For WSeS (Cm), the share of W replaced by Nb is varied until the lattice parameter c is within 0.0100 Å of 5.8304 Å. All runs use PBE+D3(BJ) in VASP. The data set contains runs at 0, 25, 50, 75 and 100 % and at no other settings.

The search starts at 0 %, which gives 5.5652 Å. Result of the first run, at an extreme setting: too low. Settings on one side are therefore excluded, and 25 % is run next. It gives 5.6351 Å. A straight line through the last two runs reaches the target at about 95 %. The nearest available setting is 100 %, which gives 5.8256 Å. This value meets the target within the tolerance, and the search is finished after three runs.